We look for the pressure that brings the density of GaBSbN (P3m1) to 6.15 g/cm³, with a tolerance of 0.01 g/cm³. Each run uses r2SCAN+rVV10 in VASP. You can run the calculation only at 0, 1.5, 3 and 4.5 GPa.

Run one uses 0 GPa and returns 5.84 g/cm³.

The current value is too low. From physics we know that pressure raises the density, so 1.5 GPa is the sensible next choice. It yields 5.95 g/cm³.

Drawing a straight line through the last two results puts the target near 4.2 GPa. The run at 4.5 GPa, the nearest setting, gives 6.14 g/cm³.

The value is within the tolerance, and the search ends after three runs.